# Finding the biaxial strain in the (001) plane at which YNiSb (half-Heusler) reaches a given minimum direct gap

For YNiSb (half-Heusler), the biaxial strain in the (001) plane is sought at which the minimum direct gap comes to 1.241 eV within 0.005 eV. The runs use LDA in Elk 10.4.9. The geometries used here had been relaxed with PBEsol. Calculations are available only at the following settings: -3.6, -2.4, -1.2 and 0 %.

The run at 0 % comes first and gives 1.265 eV. A value that is too high at an extreme setting leaves one direction open. The search moves to -2.4 %, which gives 1.211 eV. A straight line through the two latest runs gives about -1.1 %. Rounded to the nearest setting, -1.2 %, the run yields 1.244 eV. The value falls inside the tolerance around the target, 1.241 eV, and the search ends.